The goal is a crystal with a band gap of 1.2 eV, within 0.1 eV. The candidates are 10 crystals that contain sodium. We compute them one after another with PBEsol in GPAW. Structural relaxation preceded these calculations and used PBE.

Each candidate is listed with its known mean atomic mass.

```json
[
  {"candidate": "K4Na4Si3GeAs8 (C2)", "mean atomic mass (u)": 50.2},
  {"candidate": "RbNaH2O2 (Pm)", "mean atomic mass (u)": 23.7},
  {"candidate": "K5NaSe3 (P-62m)", "mean atomic mass (u)": 50.6},
  {"candidate": "NaTaO3 (Cmcm)", "mean atomic mass (u)": 50.4},
  {"candidate": "KNaNb2O6 (R3)", "mean atomic mass (u)": 34.4},
  {"candidate": "Na4PdPtAs4 (C2/m)", "mean atomic mass (u)": 69.3},
  {"candidate": "NaAgO (I4/mmm)", "mean atomic mass (u)": 49.0},
  {"candidate": "CsRbNa2H4O4 (Cm)", "mean atomic mass (u)": 27.7},
  {"candidate": "KNaSb2O6 (R3)", "mean atomic mass (u)": 40.2},
  {"candidate": "Na3LiCl4 (P-43m)", "mean atomic mass (u)": 27.2}
]
```

In earlier results for crystals that contain sodium, a higher mean atomic mass usually accompanies a smaller band gap. Candidates are chosen with this in mind.

We compute K4Na4Si3GeAs8 first and obtain 0.7 eV. The result undershoots. A lower mean atomic mass should help, so we take NaAgO (49.0 u). It returns 1.2 eV. The target, 1.2 eV, is thus met by this crystal. In total the search took two runs.